# Determination of the biaxial strain in the (0001) plane that yields a prescribed density in Zn2Cd4Se3S3 (P3m1)

The biaxial strain in the (0001) plane at which the density of Zn2Cd4Se3S3 (P3m1) reaches 4.793 g/cm³, within 0.007 g/cm³, is sought here by calculations with PBE in VASP. The settings considered here are restricted to -0.75, 0, +0.75 and +1.5 %.

An initial run is made at −0.75 % and results in 4.935 g/cm³. It is known that stretching a crystal usually lowers its density. With the current value too high, the calculation was therefore repeated at 0 %, which yielded 4.888 g/cm³. A linear estimate from the last two runs places the target near +1.52 %. The closest setting available is +1.5 %, and it yields 4.797 g/cm³. This lies within the tolerance, and the search was concluded after three runs.

For reference, the runs discussed above are collected in the table below in the sequence in which they were carried out.

| strain (%) | density (g/cm³) |
|---|---|
| −0.75 | 4.935 |
| 0 | 4.888 |
| 1.5 | 4.797 |